Here the search runs over 14 crystals of space group R-3m: the aim is a maximum zone-centre phonon frequency without LO shift of 355.93 cm⁻¹, within 20.00 cm⁻¹, and each candidate is calculated on its own with MACE-MPA-0 in MACE 0.3.16. Previous calculations supply the bulk modulus of all the candidates, gathered in the table below.

| candidate | bulk modulus (GPa) |
|---|---|
| Co2Ni3O5 | 190 |
| Co2PtRh | 228 |
| Cd2PI | 46 |
| Al5In2 | 53 |
| Hf5B4C | 191 |
| TiCo4Mo | 178 |
| Ni4CuAuSn2 | 154 |
| MgGa2Sb2 | 40 |
| Al2Tl2CoAu | 44 |
| YSc4N5 | 181 |
| NbGeO4 | 204 |
| Ti3Nb2N5 | 276 |
| TaNbB2 | 288 |
| TaVGe2 | 135 |

Looking at earlier results for crystals of space group R-3m, a higher bulk modulus generally comes with a higher maximum zone-centre phonon frequency without LO shift. This trend, limited to crystals of space group R-3m, shapes the search. Beginning with Al2Tl2CoAu, we obtain a maximum zone-centre phonon frequency without LO shift of 332.51 cm⁻¹. Since the value is below the target, a crystal with a higher bulk modulus comes next. Al5In2, whose bulk modulus is 53 GPa, yields 264.50 cm⁻¹. The result for Al5In2 is further from the target than before, against the rule of thumb, which means the bulk modulus does not tell the whole story. The search goes on regardless. Since the value is below the target, a crystal with a higher bulk modulus comes next. TaVGe2, whose bulk modulus is 135 GPa, yields 248.26 cm⁻¹. The result for TaVGe2 moved away from the target, against the rule of thumb, so the bulk modulus is not all that counts. The search goes on. Since the value is below the target, a crystal with a higher bulk modulus comes next. Co2Ni3O5, whose bulk modulus is 190 GPa, yields 496.83 cm⁻¹. From the last two results, the linear estimate is a bulk modulus of about 159 GPa. Ni4CuAuSn2 comes nearest among those not yet tried, with 154 GPa, and gives 188.24 cm⁻¹. Joining the last two results with a straight line gives a bulk modulus of about 174 GPa for the target, and among the remaining crystals TiCo4Mo (178 GPa) lies nearest. Its result is 350.06 cm⁻¹. That settles it: this is the crystal that meets the target of 355.93 cm⁻¹.